**Selecting among crystals of two elements a crystal with a prescribed volume per atom**

From 10 crystals of two elements, a crystal is to be identified whose volume per atom is 10.9 Å³, within 0.5 Å³. The volume per atom is obtained one candidate at a time from AM05+SOC calculations in VASP.

The mean atomic mass is known for every candidate and is given in the following table.

```
candidate    structure  mean atomic mass (u)
NaAu             Fd-3m                   110
HfO2          fluorite                    70
NbS          NiAs type                    62
GaAs       zinc blende                    72
InN        zinc blende                    64
ZrO2          fluorite                    41
SnC        zinc blende                    65
NaIn             Fd-3m                    69
TaP          rock salt                   106
TiO2          fluorite                    27
```

Earlier results for crystals of two elements show that those with a higher mean atomic mass mostly have a larger volume per atom. This guides the choice of candidates.

1. The first candidate is GaAs, whose volume per atom comes out as 22.8 Å³.
2. The value is too high. Taking TiO2 next, whose mean atomic mass is 27 u and thus lower, gives 9.1 Å³.
3. The last two results, joined by a straight line, point to a mean atomic mass of about 33 u. The nearest candidate left is ZrO2 (41 u), which gives 10.8 Å³.

The search is thus complete: this crystal meets the requirement within the tolerance.